### Which of the crystals of space group C2 has the wanted band gap

The aim is to find, among 10 crystals of space group C2, one with a band gap of 4.10 eV, within a tolerance of 0.20 eV. The calculations use MS2 in VASP and are done one candidate at a time. All crystal structures were first relaxed with PBEsol, and the calculations were then done on those structures.

The following table lists the known mean atomic mass of each candidate.

```json
[
  {"candidate": "SnSiO4", "mean atomic mass (u)": 35.1},
  {"candidate": "Ta2NbSi3Ge3", "mean atomic mass (u)": 84.1},
  {"candidate": "ScGaSi2O7", "mean atomic mass (u)": 25.7},
  {"candidate": "Si4GeSnO12", "mean atomic mass (u)": 27.5},
  {"candidate": "TiSi3O8", "mean atomic mass (u)": 21.7},
  {"candidate": "BPO4", "mean atomic mass (u)": 17.6},
  {"candidate": "LuYSi2O7", "mean atomic mass (u)": 39.3},
  {"candidate": "SiGePb", "mean atomic mass (u)": 102.6},
  {"candidate": "Si3CO8", "mean atomic mass (u)": 18.7},
  {"candidate": "In4AgAuSn4", "mean atomic mass (u)": 123.9}
]
```

For crystals of space group C2, earlier results suggest that a higher mean atomic mass usually comes with a smaller band gap, and the search follows this. The first candidate is SnSiO4, whose band gap comes out at 3.36 eV. Since the value falls short of the target, TiSi3O8 was taken next because of its lower mean atomic mass of 21.7 u. The result is 4.88 eV. A linear estimate from the last two results points to a mean atomic mass of about 28.6 u. The closest candidate left is Si4GeSnO12, at 27.5 u. It gives 4.03 eV. The result for Si4GeSnO12 is 4.03 eV, which meets the target of 4.10 eV after three runs.